### Finding the share of Ni replaced by Pt at which CoNiB (Fmmm) reaches the wanted lattice parameter a

I search for the share of Ni replaced by Pt that gives CoNiB (Fmmm) a lattice parameter a of 4.25 Å, within 0.03 Å. The runs use PBEsol in VASP. Keep in mind that the setup allows 0, 25, 50, 75 and 100 % and nothing else.

At 0 %, the first run comes out at 4.15 Å. A value below the target came from the very first run, which used an extreme setting. Only the settings on the opposite side are left, and 50 % is tried next, giving 4.34 Å. Going by a straight line through the last two points, the target lies at about 26 %. So I take 25 %, the nearest setting, which gives 4.27 Å. It falls within the tolerance, which ends the search after three runs.